Task: find, among 10 crystals that contain gallium, a crystal whose maximum zone-centre phonon frequency without LO shift is 303 cm⁻¹ (tolerance 10 cm⁻¹). Method: MACE-MPA-0+D3(BJ), program: MACE, one candidate per run. Earlier calculations give the bulk modulus for each candidate, as listed below.

| candidate | structure | bulk modulus (GPa) |
|---|---|---|
| Ga4SbAsP2 | P-42m | 74 |
| GaAlSb2 | Cm | 58 |
| Al3GaS6 | R3 | 103 |
| Ga3In5Se8 | P3m1 | 31 |
| AlGa4As5 | I-4m2 | 77 |
| GaIn3Sb4 | Pm | 47 |
| Y5GaN6 | P-6m2 | 117 |
| Al2Ga2Sb3P | Pm | 63 |
| Al2Ga4Sb3P3 | Pmm2 | 71 |
| AlGaIn3N5 | R3m | 127 |

Within crystals that contain gallium, earlier results show that candidates with a higher bulk modulus mostly have a higher maximum zone-centre phonon frequency without LO shift. The next candidate is chosen accordingly.

1. For Y5GaN6, the first candidate, the calculated maximum zone-centre phonon frequency without LO shift is 625 cm⁻¹.
2. Since the value exceeds the target, we move to a lower bulk modulus and take GaAlSb2, whose bulk modulus is 58 GPa. The result is 305 cm⁻¹.

This crystal meets the target 303 cm⁻¹ within the tolerance, so it is the one sought. The search ends after two runs.